**Finding a target bulk modulus in elemental crystals**

We search 14 elemental crystals for one with a bulk modulus of 201 GPa, within 10 GPa. Each candidate is calculated separately with PBE in the unnamed code. The table lists the volume per atom of each candidate from earlier calculations.

```
candidate      volume per atom (Å³)
Si (diamond)                   20.5
Ca (I4/mmm)                    42.2
Au (bcc)                       18.0
W (bcc)                        16.1
Nb (bcc)                       18.1
Co (Fd-3m)                     11.5
Bi (R-3m)                      36.9
Ge (P6_3/mmc)                  23.9
Ir (fcc)                       14.5
Ru (fcc)                       13.8
Ag (fcc)                       17.8
Mg (hcp)                       22.9
As (R-3m)                      22.6
Ni (fcc)                       10.9
```

In elemental crystals, a lower bulk modulus mostly goes with a larger volume per atom, according to earlier results. This guides the search. The first candidate is Si. Its bulk modulus comes out as 89 GPa. Too low. Next is Co, whose volume per atom is smaller, at 11.5 Å³. The result is 188 GPa. This is too low, so we pick a crystal with a smaller volume per atom: Ni, at 10.9 Å³. It gives 199 GPa. This crystal fits, and the search is done after three runs.